At which pressure does the volume per atom of CuO (P4_2/mmc) come to 10.86 Å³, within 0.03 Å³? This is answered with PBE in VASP. The available runs are limited to 0, 2, 4, 6 and 8 GPa.

Starting at 0 GPa, the value is 11.24 Å³. The next run uses 4 GPa and gives 10.94 Å³. This choice follows from the last result, which was too high, and from the fact that pressure lowers the volume per atom. A linear estimate from the last two runs puts the target near 5.1 GPa. The closest available setting is 6 GPa, which gives 10.80 Å³. The best available setting is 6 GPa, with 10.80 Å³. It is not within the tolerance of the target, 10.86 Å³. The target falls between the results of the neighbouring settings 4 GPa and 6 GPa. Interpolating linearly between them gives about 5.1 GPa.